We want the share of Zn replaced by Mg at which Zn3Al2Si3N8 (Pm) has a lattice parameter b of 3.059 Å, to within 0.001 Å. To find it we run PBEsol in VASP 6.6.1 at several settings. Only 0, 33.3, 66.7 and 100 % are available as settings for a run.

Starting point: 0 %, which gives 3.046 Å. Because the first run already used an extreme setting and its value was too low, the search can only move in one direction. We tried 66.7 % next, which gives 3.059 Å. This is close enough to the target of 3.059 Å, and the search stops after two runs.